Selecting from films that contain gallium by ionisation energy

Which of 13 films that contain gallium has an ionisation energy of 6.327 eV, within 0.100 eV? We calculated the ionisation energy with HSE06 in the unnamed code, one candidate at a time.

For each candidate, the band gap is known from earlier calculations, as shown in the following table.

```
candidate,crystal structure,film,band gap (eV)
Ga2O3(100),Pbcn,14.7 Å,4.073
NbGaO4(001),P2/c,9.9 Å,4.237
GaBiO3(001),Pcca,5.0 Å,3.625
SrAlGaSe4(100),P4/nbm,15.3 Å,2.999
GaAlAs2(110),I-42d,18.0 Å,1.548
Al2Ga3SbP4(11-20),R3m,5.9 Å,0.746
SrAlGaS4(100),P4/nbm,11.0 Å,3.953
GaBiTeO6(11-20),P312,7.8 Å,3.492
TaGaO4(010),P2/c,11.2 Å,4.880
ZnGaAgSe3(010),Cm,10.0 Å,2.314
Ga2In2Te5S(010),Cm,8.3 Å,2.130
GaCdSbSe(11-20),R3m,15.1 Å,1.485
GaAlSb2(110),I-42d,17.4 Å,1.161
```

The choice of candidates followed a trend from earlier results for films that contain gallium. In these, the band gap and the ionisation energy mostly rise together.

For Ga2O3(100), the first candidate, the ionisation energy is 7.525 eV. To lower the result, we chose SrAlGaSe4(100), whose band gap is smaller (2.999 eV). This gives 6.699 eV. A straight line through the last two results puts the target at a band gap of about 2.515 eV. Of the remaining candidates, ZnGaAgSe3(010) comes nearest (2.314 eV). It gives 6.190 eV. The search ends here with no result. The band gap sought lies between 2.314 eV and 2.999 eV, as follows from the computed values and the search rule. None of the uncomputed candidates falls in this window. The closest result remains that of ZnGaAgSe3(010), at 6.190 eV, against a target of 6.327 eV.